For VAsCl (P3m1), the question is which biaxial strain in the (0001) plane gives a volume per atom of 17.360 Å³, to within 0.020 Å³. It is answered with LDA calculations in CP2K 2026.2. No settings other than -2, -1, 0, +1 and +2 % are available for calculation.

A first run at +1 % yields 17.437 Å³. The value so far is too high. Since stretching a crystal usually gives it more volume, the next setting is 0 %, which gives 17.352 Å³. This is within the tolerance, so the search ends.